At what pressure does SnS2 (CdI2 type) reach a volume per atom of 19.552 Å³, to within 0.100 Å³? Calculations with LDA in SIESTA 5.4.2 can settle this. For this one, runs can be done at 0, 1.5, 3, 4.5 and 6 GPa and nowhere in between.

Starting at 0 GPa, the run gives 21.709 Å³. At this point the result is too high. The physics helps here: pressure lowers the volume per atom. So 3 GPa is the sensible next step, and it returns 20.360 Å³. A linear estimate from the last two runs says about 4.8 GPa. So the next run is at 4.5 GPa, the nearest available, giving 19.917 Å³. Drawing a straight line through the last two points puts the target near 5.7 GPa. The closest setting I can use is 6 GPa, and it gives 19.547 Å³. The result is within the tolerance around the target, which ends the search after four runs.